## Selection from crystals of three elements by bulk modulus

Calculations with PET-OMat-S in UPET 0.3.1 were used to find, among 11 crystals of three elements, one whose bulk modulus is 147 GPa, within 5 GPa. One candidate was calculated at a time.

Earlier calculations have already provided the mean nearest-neighbour distance of every candidate. These values are listed here:

| candidate | mean nearest-neighbour distance (Å) |
|---|---|
| ScTaRu2 (Heusler) | 2.76 |
| Zr2PN (R-3m) | 2.41 |
| CoPdSi2 (P4mm) | 2.36 |
| Mn2PdRh (P4/mmm) | 2.66 |
| Ti2NbAl8 (Cm) | 2.72 |
| Co3Ag3Sn2 (Pmm2) | 2.66 |
| Ti5MoC6 (C2/m) | 2.16 |
| FeNi6Pt (R-3m) | 2.49 |
| GdCuSb (P6_3/mmc) | 2.77 |
| VWSi (I4mm) | 2.65 |
| AlCuIr (Pmmm) | 2.52 |

The candidates were chosen with the help of earlier results for crystals of three elements, in which a larger mean nearest-neighbour distance mostly goes together with a lower bulk modulus.

For CoPdSi2, the first candidate, the bulk modulus came out as 172 GPa. The result exceeded the target, and Zr2PN, whose mean nearest-neighbour distance was 2.41 Å, was chosen for its larger mean nearest-neighbour distance. It gave 177 GPa. The result for Zr2PN moved away from the target, against the rule of thumb, so the mean nearest-neighbour distance is not all that counts. The search was continued. To bring the result down, AlCuIr was taken next, as its mean nearest-neighbour distance of 2.52 Å is larger. It gave 147 GPa. With this value the target of 147 GPa is reached within the tolerance, and this crystal was taken as the answer after three runs.